Calculations (MACE-MPA-0+D3(BJ), MACE) are used to find at which biaxial strain in the (0001) plane the volume per atom of Zn2TeS (R3m) equals 24.4 Å³, to within 0.1 Å³. The available settings are limited to 0, +0.75, +1.5 and +2.25 %.

The search begins at +1.5 %, which gives 24.1 Å³. The value so far is too low. Since stretching a crystal usually gives it more volume, the next setting was taken on the side this indicates: +2.25 %, which gave 24.4 Å³. This is within the tolerance, and the search ends.